**Searching among crystals that contain zirconium for a prescribed volume per atom**

The question here is which of 14 crystals that contain zirconium has a volume per atom of 13.924 Å³, within 0.500 Å³. The volume per atom is calculated with MACE-MPA-0 in MACE, for one candidate at a time. The table below lists the mean atomic mass, already known, for each of the candidates.

| candidate | structure | mean atomic mass (u) |
|---|---|---|
| Pr2ZrCoO6 | Fm-3m | 52.80 |
| ZrWN2 | P4/mmm | 75.77 |
| ZrTe | Pnma | 109.41 |
| ZrNbAlN3 | I4mm | 42.19 |
| ZrMoC2 | P4/mmm | 52.80 |
| SrZrAl2O6 | R32 | 32.88 |
| SrMgZrSnO6 | I-4 | 41.79 |
| ZrSe2 | Pca2_1 | 83.06 |
| ZrTa2Mo3C6 | P2/m | 67.75 |
| Ba3ZrRu2O9 | P4/mmm | 56.62 |
| Sr2ZrHfP4 | Cmmm | 71.11 |
| ZrTi2MoN4 | P4/mmm | 42.37 |
| ZrS2 | fluorite | 51.78 |
| ZrTaPC | P4/mmm | 78.79 |

In earlier results for crystals that contain zirconium, the mean atomic mass and the volume per atom have mostly risen together, so that a higher mean atomic mass points to a larger volume per atom. This serves as a guide for the search.

1. The search starts with ZrTi2MoN4, and the result is 10.629 Å³.
2. As the last result is too low, we move to Pr2ZrCoO6, whose mean atomic mass is higher at 52.80 u, and obtain 13.031 Å³.
3. On a linear estimate from the last two results, the target corresponds to a mean atomic mass of roughly 56.68 u. The closest remaining candidate is Ba3ZrRu2O9, at 56.62 u, which yields 14.140 Å³.

The value lies within the tolerance, so this is the crystal the search was meant to find.